In this section, 15 crystals that contain gallium were searched for one with an effective electron mass of 0.152 mₑ to within 0.020 mₑ. The runs were made one after another with r2SCAN in VASP.

For each candidate, the minimum direct gap was available from previous calculations, as the table shows.

| candidate | minimum direct gap (eV) |
|---|---|
| Al3GaCd2S8 (C2) | 3.12 |
| ScGa5N6 (R3) | 2.59 |
| KGaF4 (I-4m2) | 6.14 |
| Ga2InAsP2 (Cm) | 1.30 |
| YScGaN3 (Pm) | 1.46 |
| Ga2Cd3SnO8 (Cm) | 0.62 |
| GaAl3As4 (P-43m) | 1.68 |
| ScGaO3 (R3m) | 2.65 |
| ScAl2GaSe6 (R3) | 1.31 |
| Ga3AlAs4 (P3m1) | 1.08 |
| Sc4Ga3N7 (C2/m) | 1.38 |
| Ga2BSbAs2 (P3m1) | 1.02 |
| Ga3InO6 (Cm) | 2.43 |
| Y2GaInS6 (P-6m2) | 0.74 |
| Ga4As3P (Cm) | 1.17 |

Among crystals that contain gallium, a larger minimum direct gap had mostly gone with a larger effective electron mass in earlier results. The choice of candidates followed this trend.

Starting with Ga2InAsP2, the calculation gave 0.085 mₑ. As the value was below the target, GaAl3As4 was calculated next, having a larger minimum direct gap, 1.68 eV. It gave 0.156 mₑ. With this, the crystal in question had been found, and the search concluded.